The task is to find the strain along [1-100] under uniaxial stress that brings the density of Ta2N (P-31m) to 15.286 g/cm³. A deviation of up to 0.020 g/cm³ is accepted. We use optPBE-vdW in VASP. The available settings are -2.4, -1.2, 0, +1.2 and +2.4 %. No others can be used.

A first run at +1.2 % gives 15.222 g/cm³. The value so far is too low. It is known that stretching a crystal usually lowers its density. The next run therefore used 0 % and gave 15.300 g/cm³. The value falls within the tolerance. The search took two runs in all.